Which of 16 crystals of space group P6_3/mcm has a lattice parameter a of 7.84 Å, within 0.09 Å? The lattice parameter a is calculated with r2SCAN in the unnamed plane-wave code, one candidate at a time.

Known values of the mean atomic mass are given for all candidates in the following table.

| candidate | mean atomic mass (u) |
|---|---|
| Ba3P | 111 |
| Lu5Sn3 | 154 |
| Hf5Ge3 | 139 |
| Y5Si3H | 59 |
| Ti5Ga4 | 58 |
| Hf5CuSn3 | 146 |
| W5Ge3 | 142 |
| Ba3N | 106 |
| La5In3 | 130 |
| La5Pb3Br | 155 |
| Ta5Ge3 | 140 |
| La5Pb3C | 148 |
| La5Pb3Cl | 150 |
| Ti5Ge3 | 57 |
| Y5Si3B | 60 |
| Y5Si3Ge | 67 |

The choice is guided by earlier results for crystals of space group P6_3/mcm, in which the lattice parameter a is mostly larger where the mean atomic mass is higher. For Ba3P, the first candidate, a lattice parameter a of 8.21 Å is calculated. The value exceeds the target. Next, Ba3N is chosen for its lower mean atomic mass (106 u), and 7.78 Å is obtained. This crystal is accordingly taken as the one that was looked for, and no further crystals are examined.